**Selecting from crystals of three elements by band gap**

This search covers 11 crystals of three elements and targets a band gap of 2.611 eV within 0.200 eV. The band gap is calculated for each candidate in turn, with LDA in Quantum ESPRESSO. We used structures previously relaxed at the r2SCAN level.

The mean atomic mass is already known for each candidate and is listed below.

| candidate | structure | mean atomic mass (u) |
|---|---|---|
| InSnTe2 | P4/mmm | 122 |
| YSc3O6 | Pmn2_1 | 32 |
| Co3RuSi8 | Cmmm | 42 |
| GeSe2O6 | P2_1/c | 36 |
| In3Ru2Pb | Fmmm | 126 |
| Si4SnC | Imm2 | 41 |
| Si3GeO8 | C2 | 24 |
| Ga6AsP5 | Cm | 54 |
| Zr3Ge3N8 | R3 | 43 |
| Cd2TeS | R3m | 96 |
| InBN2 | P-4m2 | 38 |

We are guided by a trend from earlier results for crystals of three elements: a higher mean atomic mass mostly comes with a smaller band gap. Co3RuSi8 comes first, and its band gap is 0.000 eV. The value is too low, and Si3GeO8, having a lower mean atomic mass of 24 u, is therefore examined. It gives 4.750 eV. A straight line through the last two results puts the target at a mean atomic mass of about 32 u. The closest remaining candidate is YSc3O6 (32 u), which gives 2.510 eV. That matches the target of 2.611 eV, so this is the crystal sought.